Using GPAW and PBEsol, the electron affinity of 12 films with (001) faces is calculated candidate by candidate until one reaches 3.60 eV within 0.10 eV. The band gap of each candidate is known from earlier calculations and is listed in the table below.

| candidate | crystal structure | film | band gap (eV) |
|---|---|---|---|
| Ge2Sn(001) | C2/m | 16.2 Å, H-capped | 0.184 |
| TaNO(001) | P2_1/c | 10.2 Å | 1.767 |
| KTlCl2(001) | – | 12 Å, Tl at the surface | 2.985 |
| CaBr2(001) | Pnnm | 4.3 Å | 4.828 |
| SiGeO4(001) | C2 | 19.0 Å | 2.832 |
| GeO2(001) | Pbcn | 9.6 Å | 2.332 |
| KAuCl2(001) | – | 12 Å, Au at the surface | 0.696 |
| SrMgO2(001) | Pnma | 16.3 Å | 2.864 |
| Ta2NbN5(001) | – | 10 Å, Nb at the surface | 1.169 |
| SiO2(001) | P4_12_12 | 21.1 Å | 3.879 |
| WPbO4(001) | I4_1/a | 8.9 Å | 2.899 |
| SnO2(001) | P4_2/mnm | 6.4 Å | 0.894 |

Here we rely on earlier results for films with (001) faces, in which a larger band gap mostly goes together with a smaller electron affinity. A first calculation on GeO2(001) returns 5.23 eV. To bring the result down, the search picks a crystal with a larger band gap: SiO2(001) (3.879 eV). It gives 4.21 eV. By a straight line through the two latest results, the target lies near a band gap of 4.804 eV. Trying CaBr2(001) (4.828 eV) gives 2.59 eV. In this exercise the search finds no crystal. The results so far, read with the guiding rule, narrow the band gap of the wanted crystal to the range from 3.879 eV to 4.828 eV. No untried candidate has a value in that range. The best result, 4.21 eV, belongs to SiO2(001).